# A crystal of specified elastic constant C33 from crystals that contain palladium

PET-OMat-S calculations in UPET, one candidate at a time, seek an elastic constant C33 of 232 GPa (within 8 GPa) among 12 crystals that contain palladium. The table lists the formation energy of each candidate, as obtained in earlier calculations.

```
candidate,structure,formation energy (eV/atom)
MnPd4,I4/mmm,-0.14
PdRuSi,P-62m,-0.42
MnCo2Pd2,R3m,0.05
Pd3Ge2,P-6m2,-0.33
AgAu4Pd,P-6m2,-0.02
NiPdBiSb,P3m1,-0.24
Fe3PdPt3,R3,-0.14
Co3Pd,P-6m2,0.06
PdMoSi2,P4/mmm,-0.26
Zr2NiPd,P4/mmm,-0.48
Co2NiPd2,R3m,0.06
Mn3Pd3AsP2,P-6,-0.35
```

The choice is guided by earlier results for crystals that contain palladium: where the formation energy is higher, the elastic constant C33 is mostly higher as well.

First candidate: MnPd4, giving 138 GPa.

To bring the value up, Co3Pd with a higher formation energy (0.06 eV/atom) is calculated next: 319 GPa.

By a straight line through the last two results, the target lies at a formation energy of about −0.04 eV/atom. AgAu4Pd (−0.02 eV/atom) is nearest and yields 235 GPa.

This crystal meets the target 232 GPa within the tolerance and ends the search after three runs.